### Finding the biaxial strain in the (001) plane that gives SiSn (Imm2) its wanted density

Calculations with PBEsol in Quantum ESPRESSO 7.5 tell us at which biaxial strain in the (001) plane the density of SiSn (Imm2) equals 4.498 g/cm³ within 0.009 g/cm³. The available runs use -1.2, 0, +1.2 and +2.4 %, and nothing lies in between.

The search begins at 0 %, which gives 4.561 g/cm³. At this point the value is too high. The next run uses +1.2 %, because stretching a crystal usually lowers its density, and it gives 4.502 g/cm³. The search ends here, since the result matches 4.498 g/cm³ within the tolerance.